This section searches for the pressure that gives W3MoSe8 (Pmm2) a minimum direct gap of 1.320 eV, with a tolerance of 0.020 eV. All runs use GFN1-xTB, as implemented in tblite. Calculations are available only at 0, 1.5, 3 and 6 GPa.

A first calculation at 0 GPa gives 1.413 eV. The value from the first run, at the end of the range, is too high. The search therefore continues on the one remaining side with 3 GPa, which yields 1.231 eV. A straight line through the last two runs reaches the target at about 1.5 GPa. The nearest available setting is 1.5 GPa, which gives 1.315 eV. This meets the target of 1.320 eV within the tolerance, and no further runs are needed.